The search described below seeks the pressure at which Nb2WS6 (P-6m2) has a lattice parameter a of 3.2574 Å, within 0.0010 Å, with every run done with r2SCAN+D3(BJ) in VASP 6.6.1. Runs are available at 0, 0.5, 1, 1.5 and 2 GPa and at no other settings, which means the setting in question can only be one of these.

The first run, at 2 GPa, gives 3.2530 Å. It is known that pressure usually shortens the lattice parameters. With the current value too low, this pointed the search toward 1 GPa, and the run there gave 3.2633 Å. Drawing a straight line through the two most recent points puts the target at roughly 1.57 GPa, and the run at 1.5 GPa, the nearest available setting, yields 3.2580 Å. That is close enough to 3.2574 Å to fall within the tolerance, and no further runs were needed.